Which of 10 crystals that contain zinc has a band gap of 3.05 eV, within 0.10 eV? We calculate the band gap for one candidate at a time with PBEsol+DMFT in w2dynamics 1.1.5 on the bands of Quantum ESPRESSO 7.5. All calculations use structures relaxed beforehand with PBEsol. DMFT describes the paramagnet at 600 K. We already know the mean atomic mass of each candidate. The values follow.

```
candidate	mean atomic mass (u)
Zn3CuS4 (P-43m)	48.5
MnZnNiRh (Pmmm)	70.5
MnZn4Sn (R3m)	72.5
Zn3CuO4 (Pm-3m)	40.5
ZnCuO2 (P4/mmm)	40.2
ZnFe2Co4Si (P4/mmm)	55.1
TiZnGaIr (F-43m)	93.8
VZnO3 (Cmcm)	32.9
Zn6Mo (Fm-3m)	69.7
ZnCu3O4 (Pm-3m)	40.0
```

The choice follows a trend in earlier results for crystals that contain zinc: where the mean atomic mass is higher, the band gap is mostly smaller.

The search begins with ZnCu3O4. Its band gap comes out at 3.16 eV. To bring the result down toward the target, we choose a higher mean atomic mass: Zn3CuO4 with 40.5 u, giving 2.73 eV. The result lies below the target. We move to a lower mean atomic mass and take ZnCuO2 (40.2 u), which yields 3.03 eV. This crystal is the one the search looks for, so the search ends here.